**The band gap of crystals that contain gallium: a search for a given value**

To find a crystal among 15 crystals that contain gallium with a band gap of 3.935 eV, within 0.200 eV, the candidates were calculated one by one with PBE+D3(BJ), using CP2K. Before these calculations, the structures had been relaxed using PBEsol. The mean atomic mass of each candidate was already known and is listed in the following table.

```
candidate	mean atomic mass (u)
GaF3 (ReO3 type)	31.7
AlGa2N3 (Imm2)	34.7
GaIn2As3 (I-4m2)	87.4
GaIn3O6 (R3)	51.0
Zn2GaInO5 (P6_3/mmc)	43.9
AlGa3F12 (Im-3m)	29.0
AlGa2As2P (Pm)	57.9
Al3GaIn2N6 (Cm)	38.7
GaInN2 (R3m)	53.1
GaInAs2 (P-4m2)	83.6
AlGa4SbAs4 (Cm)	72.7
Al2Ga2SbAs3 (R3m)	67.5
Ga3Sb2As (I-4m2)	87.9
Al3GaF12 (Im-3m)	23.7
GaBSeO2 (Ima2)	38.3
```

In selecting candidates, I relied on the trend found earlier for crystals that contain gallium: those with a higher mean atomic mass mostly showed a smaller band gap. For the first candidate, AlGa4SbAs4, the calculation gave a band gap of 0.350 eV. As the result lay below the target, GaF3 was taken next for its lower mean atomic mass of 31.7 u, and it gave 3.922 eV. With this result the crystal being looked for had been found, after two runs.